### The mean nearest-neighbour distance of ZrN (rock salt) as a function of share of N replaced by C: search for the target value

For ZrN (rock salt), the share of N replaced by C giving a mean nearest-neighbour distance of 2.313 Å within 0.003 Å is located with PBE calculations in VASP 6.6.1. Calculations can be carried out only at 0, 25, 50, 75 and 100 %.

A first run is made at 50 %, giving 2.324 Å. This is too high, and the direction is not yet known, so a second run is made at 0 %. It gives 2.298 Å.

Linear estimation from the last two runs gives about 29 %. The run is made at 25 %, the closest available, with the result 2.312 Å. Since the target is reached within the tolerance, the search is complete.